## Finding the pressure that gives Se2C (P4_2/mnm) the wanted lattice parameter a

At which pressure does the lattice parameter a of Se2C (P4_2/mnm) reach 5.291 Å, within 0.030 Å? I ran HSE06+D3 calculations in VASP 6.6.1 to find out. The runs are limited to the following settings: 0, 0.5, 1 and 1.5 GPa.

Run 1 at 0 GPa comes out at 5.822 Å. Pressure usually shortens the lattice parameters. Given that the value is too high, 1 GPa is the sensible next setting, and it gives 5.377 Å.

Right direction, not far enough yet. Going on to 1.5 GPa gives 5.281 Å. That meets the target of 5.291 Å within the tolerance. The search is finished.